# Finding the volume per atom that gives AgCl (CsCl type) the wanted pressure

So here's the problem: for AgCl (CsCl type), what volume per atom gives a pressure of -1.4 GPa, to within 0.2 GPa? We'll work it out with PBE calculations in the unnamed plane-wave code. Runs exist for 19.576, 20.192, 20.872, 21.403, 21.414, 21.548 and 22.065 Å³. Those are the only settings we can pick from.

The first run, at 20.192 Å³, gives 0.0 GPa. The current value is too high. It is known that a smaller volume means a higher pressure. Following that, the next setting is 20.872 Å³, with a result of -1.4 GPa. That meets the target: at 20.872 Å³ we get -1.4 GPa, after two runs in total.